# Selecting one of the crystals of space group R3 that contain oxygen by its minimum direct gap

The search looks among 13 crystals of space group R3 that contain oxygen for one with a minimum direct gap of 3.9 eV, to within 0.1 eV. Candidates are calculated one after the other with MS2 in VASP. The calculations start from structures that had already been relaxed with PBEsol. The mean atomic mass of each candidate is already known and is listed below:

| candidate | mean atomic mass (u) |
|---|---|
| Cd2GeSnO6 | 51.22 |
| Y2ScAlO6 | 34.57 |
| Li2NbBiO6 | 41.18 |
| Li2NbSbO6 | 32.45 |
| Mg2HfTiO6 | 37.10 |
| Mg2TiGeO6 | 26.51 |
| Zn2GeSnO6 | 41.81 |
| ScAlGa2O6 | 30.74 |
| Mg2TiSiO6 | 22.06 |
| Li2NbVO6 | 25.37 |
| Li2TaNbO6 | 38.37 |
| Mg2ZrTiO6 | 28.37 |
| ScAlBi2O6 | 58.59 |

Among crystals of space group R3 that contain oxygen, a higher mean atomic mass has mostly gone with a smaller minimum direct gap in earlier results, and the search uses this as a guide. For the first candidate, Li2NbBiO6, the result is 1.9 eV. Too low, so Li2NbVO6 is tried next, with a lower mean atomic mass of 25.37 u. Its result is 2.9 eV. To bring the value up, a crystal with a lower mean atomic mass is chosen: Mg2TiSiO6, at 22.06 u. It gives 3.9 eV. This is the crystal the search was looking for, found after three runs.